Problem: which of 14 crystals of space group R3m has an elastic constant C11 of 260.2 GPa, within 20.0 GPa? The elastic constant C11 is calculated with MACE-MPA-0 in MACE, one candidate at a time.

The volume per atom of each candidate is known from earlier calculations:

```
candidate     volume per atom (Å³)
TaNb2MoC3                   12.142
GaBiSbAs                    25.740
In4SbAsP2                   29.579
Ta2Ni3Ru2Si8                14.979
ZrHf4C4O                    12.528
Ga2In2Sb3N                  27.660
AlGaBiSb                    31.512
Ge3Sn2Te4Se                 29.468
RuBiO3                      13.470
Fe3GeSn                     15.035
CoNi3Ag4                    14.567
Ti7VC4                      13.049
ScAgPBr                     24.803
BaZrHfSnO6                  15.213
```

Guide for the choice: in earlier results for crystals of space group R3m, the elastic constant C11 is mostly lower where the volume per atom is larger.

1. Starting with In4SbAsP2, the result is 87.3 GPa.
2. Since the value is too low, the search moves to a smaller volume per atom. The choice is GaBiSbAs (25.740 Å³), which gives 59.5 GPa.
3. Contrary to expectation, the value for GaBiSbAs lies further from the target. Clearly more than volume per atom matters, so the search goes on. Since the value is too low, the search moves to a smaller volume per atom. The choice is BaZrHfSnO6 (15.213 Å³), which gives 235.7 GPa.
4. By a linear estimate from the last two results, the target lies at a volume per atom near 13.749 Å³. Closest among the rest is RuBiO3, at 13.470 Å³, which gives 179.8 GPa.
5. Against the rule of thumb, RuBiO3 moved the value away from the target. The volume per atom alone does not decide, and the search goes on. To bring the value up, TaNb2MoC3 is taken next, since its volume per atom is smaller (12.142 Å³). The result is 485.1 GPa.
6. Next comes Ti7VC4, whose volume per atom of 13.049 Å³ is nearest to 13.120 Å³, where a straight line through the last two results reaches the target. It gives 253.3 GPa.

Since this result meets the target within the tolerance, this crystal is the answer.